## Selecting from crystals that contain tantalum by density of states near the Fermi level

We look among 11 crystals that contain tantalum for one whose density of states near the Fermi level equals 0.60 states/eV per atom to within 0.04 states/eV per atom. Each candidate in turn receives a PBEsol calculation in VASP.

Previous calculations provide the mean nearest-neighbour distance of all candidates, and the following table summarizes them.

| candidate | structure | mean nearest-neighbour distance (Å) |
|---|---|---|
| TaAlCo4 | F-43m | 2.44 |
| TaCu | P4/mmm | 2.73 |
| TaVSiC | R3m | 2.21 |
| Zr3Ta2C5 | P-6m2 | 2.29 |
| TaVMoP3 | P3m1 | 2.42 |
| Ta2W3 | C2/m | 2.73 |
| ZrTi2TaSi4 | Cmmm | 2.62 |
| Ti4TaC5 | I4/mmm | 2.13 |
| TaS4 | P4/mcc | 2.25 |
| ZrTa | Cmmm | 2.90 |
| Zr2Ta3Si2C3 | R3m | 2.31 |

Earlier results for crystals that contain tantalum show that those with a larger mean nearest-neighbour distance mostly have a higher density of states near the Fermi level. This guides the choice of candidates. The search starts with TaVMoP3. Its density of states near the Fermi level is 0.41 states/eV per atom. Since the result falls short of the target, the next candidate has a larger mean nearest-neighbour distance. We take ZrTi2TaSi4 (2.62 Å) and find 0.58 states/eV per atom. With this crystal the search reaches its goal. It takes two runs in all.